### Picking one of the crystals of two elements by its minimum optical phonon frequency

The goal is to find which of 11 crystals of two elements has a minimum optical phonon frequency of 234 cm⁻¹, within 5 cm⁻¹. The minimum optical phonon frequency is calculated with MACE-MPA-0 in MACE, one candidate at a time.

Earlier calculations provide the volume per atom of all candidates. These values are listed below.

\begin{tabular}{lrr}
\hline
candidate & structure & volume per atom (Å³) \\
\hline
WB4 & Immm & 8.643 \\
TiO2 & fluorite & 9.396 \\
TiW & Cmmm & 16.072 \\
NbNi4 & I4/m & 12.213 \\
Ti2V & Cmcm & 15.780 \\
AlCu5 & P2/m & 12.380 \\
Al5Ru & Amm2 & 15.059 \\
Hf2Ni & antifluorite & 19.916 \\
NiRu3 & Pmm2 & 13.194 \\
Cu5Ag & P4/mmm & 13.077 \\
GaPt7 & Fm-3m & 15.460 \\
\hline
\end{tabular}

The choice of candidate follows earlier results. For crystals of two elements, the minimum optical phonon frequency mostly falls as the volume per atom rises.

The first crystal to be calculated is Ti2V. It gives 13 cm⁻¹. This result is too low. So the next candidate should have a smaller volume per atom. I chose WB4, with a volume per atom of 8.643 Å³. It gives 233 cm⁻¹. The target of 234 cm⁻¹ is met within the tolerance. The search over crystals took two runs.